The aim is to find the pressure that brings the density of SrF2 (fluorite) to 4.498 g/cm³ with a tolerance of 0.020 g/cm³. Calculations are carried out at the PBE level in Quantum ESPRESSO 7.5. The settings considered here are limited to 0, 2, 4, 6 and 8 GPa.

A first run is performed at 8 GPa and gives 4.584 g/cm³.
The present value is too high. Because pressure raises the density, the appropriate next setting is 4 GPa, and this yields 4.386 g/cm³.
From a linear estimate through the last two points, the target should lie at roughly 6.3 GPa. At 6 GPa, the closest available setting, we obtain 4.489 g/cm³.
This value meets the target within the tolerance, and no further calculations are required.